The question is at which biaxial strain in the (0001) plane the volume per atom of Co3Ir (P-6m2) reaches 11.44 Å³, within 0.03 Å³. Calculations with PBEsol in VASP provide the answer. Only the settings -2, -1, 0, +1 and +2 % can be examined, as the runs are restricted to these values.

At 0 %, the initial run yields 11.60 Å³.
It is known that stretching a crystal usually gives it more volume. As the result so far was too high, the search continued with −1 %, yielding 11.45 Å³.
This is close enough to the target of 11.44 Å³, and the search ended after two runs.